# In search of the right biaxial strain in the (0001) plane: the minimum direct gap of SiGe5N8 (R-3m)

The aim here is to find the biaxial strain in the (0001) plane at which SiGe5N8 (R-3m) attains a minimum direct gap of 3.10 eV, to within 0.05 eV. The answer comes from calculations with HSE06@PBE, run in GPAW. Relaxation of the crystal structures preceded these calculations and was carried out with PBE. Calculations are available only at the following settings: -3, -1.5, 0, +1.5 and +3 %.

The first run, at −1.5 %, gives 3.29 eV. The result is too high. To learn which way the value moves, a second calculation is made at +1.5 %, which returns 3.00 eV. A straight line through the last two runs reaches the target at about +0.5 %. The nearest available setting is 0 %, which gives 3.26 eV. The search ended without a match. The target of 3.10 eV falls between the results for the adjacent settings 0 % and +1.5 %, but both miss it by more than the tolerance allows. The nearest result came from +1.5 %, with 3.00 eV. Interpolating linearly between the two suggests the target would be reached at about +0.9 %.